## Al2In3Sb5 (Imm2): finding the right share of In replaced by Ga for a target formation energy

What share of In replaced by Ga puts the formation energy of Al2In3Sb5 (Imm2) at -0.168 eV/atom? Within 0.003 eV/atom is good enough. We try settings one by one with PBE in GPAW. The choices are 0, 33.3, 66.7 and 100 %. Those are the only settings we can run.

The first run is at 0 %, and it gives -0.145 eV/atom. Too high at the extreme setting. So we can drop that end and look only the other way. 66.7 % is next. The result is -0.160 eV/atom. Still short of the target. We go further, to 100 %. There it's -0.173 eV/atom. So the search ends without a match. The target is -0.168 eV/atom. It sits between 66.7 % and 100 %. There is no setting between those two. The best we have is 100 %, which gives -0.173 eV/atom. A linear estimate puts the target at about 87 %.